At which strain along [001] under uniaxial stress does the isotopically pure lattice thermal conductivity at 300 K of HfO2 (Pca2_1) reach 11.4 W/(m K), to within 0.2 W/(m K)? Calculations with PET-MAD-S 1.6 in UPET are used to find out. Calculations can be run only at the following settings: -4.5, -3, -1.5 and 0 %.

At 0 %, the starting point, the result is 10.7 W/(m K). With the first run already at an end of the range and its value too low, there was just one direction left to go. Moving that way to -3 % gave 12.8 W/(m K).

From the last two runs, a linear estimate places the target near -1.0 %. The run at -1.5 %, the nearest available, yields 11.9 W/(m K). Since -1.5 % and 0 % are adjacent settings whose results lie on opposite sides of 11.4 W/(m K), and neither is close enough, no setting satisfies the tolerance. The best available is -1.5 %, which gives 11.9 W/(m K). Linear interpolation suggests the target would lie at about -0.9 %.